### A target work function among films that contain nitrogen

Using r2SCAN in the unnamed code, we work through 8 films that contain nitrogen, one at a time, in search of a work function of 3.93 eV within 0.04 eV. Previous calculations already determine the mean nearest-neighbour distance for every candidate, which the table summarises.

```
candidate         crystal structure    film  mean nearest-neighbour distance (Å)
Hf2Ti2C3N(11-20)               R-3m   7.9 Å                                 2.12
HfN(10-10)                NiAs type  13.5 Å                                 2.23
Hf2TiN3(100)                 P2_1/m   5.4 Å                                 2.01
ThN(001)                  rock salt  15.4 Å                                 2.48
Ta2CN(110)                   Cmc2_1   8.2 Å                                 2.14
HfTiNbN3(11-20)                P3m1   9.3 Å                                 2.07
VMoN2(11-20)                  P-6m2   5.6 Å                                 2.00
Hf2NbVN4(010)                    Cm   6.2 Å                                 2.02
```

Earlier results for films that contain nitrogen show that those with a larger mean nearest-neighbour distance mostly have a smaller work function. This guides the choice of candidates. Our first calculation, for VMoN2(11-20), gives a work function of 4.41 eV. This is too high, so we turn to a crystal with a larger mean nearest-neighbour distance: Hf2Ti2C3N(11-20), with 2.12 Å, which gives 3.62 eV. The last two results, joined by a straight line, point to a mean nearest-neighbour distance of about 2.07 Å. Among the candidates left, HfTiNbN3(11-20) with 2.07 Å is nearest, and its result is 3.10 eV. With HfTiNbN3(11-20), the search moves away from the target instead of toward it, so the mean nearest-neighbour distance is not the only factor. We continue with Hf2TiN3(100), whose mean nearest-neighbour distance is smaller at 2.01 Å, because the last result is too low. This yields 3.89 eV. This crystal is the one the search looks for, so it ends here.